### Locating a chosen Debye temperature among crystals of space group P-6m2 that contain nitrogen

Which of 13 crystals of space group P-6m2 that contain nitrogen has a Debye temperature of 648.68 K, within 10.00 K? To find out, the Debye temperature is calculated with PBEsol in the unnamed plane-wave code for one candidate at a time. The following table gives the mean atomic mass, known already, for all candidates.

| candidate | mean atomic mass (u) |
|---|---|
| TiTaN2 | 64 |
| VWN2 | 66 |
| Sc3AlN4 | 27 |
| TaV2N3 | 54 |
| Ta4NbN5 | 89 |
| V2W3N5 | 72 |
| HfNb2WN4 | 76 |
| Zr2Mo3N5 | 54 |
| TiV2CN2 | 32 |
| TiTa2CN2 | 75 |
| VW2N3 | 77 |
| CrMo3C2N2 | 49 |
| TiNb2CN2 | 46 |

In the search that follows, one guide is the trend seen earlier for crystals of space group P-6m2 that contain nitrogen: where the mean atomic mass is higher, the Debye temperature is mostly lower.

We begin with CrMo3C2N2, which gives 843.72 K. Since the value exceeds the target, the search moves to Ta4NbN5, whose mean atomic mass of 89 u is higher. Its result is 640.26 K. With this result inside the tolerance, the search among the crystals stops here.